The aim is to find the number of layers that brings the electron affinity of BAs (P6_3/mmc) to 5.12 eV, within 0.05 eV. This is done by a sequence of calculations with r2SCAN in GPAW. Prior to these calculations, the structures had been relaxed with rev-vdW-DF2. The settings open to calculation are restricted to 1, 2, 3 and 5 layers.

The search is begun at 1 layer, where 4.13 eV is obtained. The first run was made at the outermost setting available, and the value it gave lies below the target. Only settings on one side therefore remain, and the next run is made at 3 layers, which gives 4.94 eV. The last step went in the right direction but not far enough, so the next run is made at 5 layers. It gives 5.10 eV. The deviation from the target of 5.12 eV is within the tolerance, so the search stops here, after three runs in all.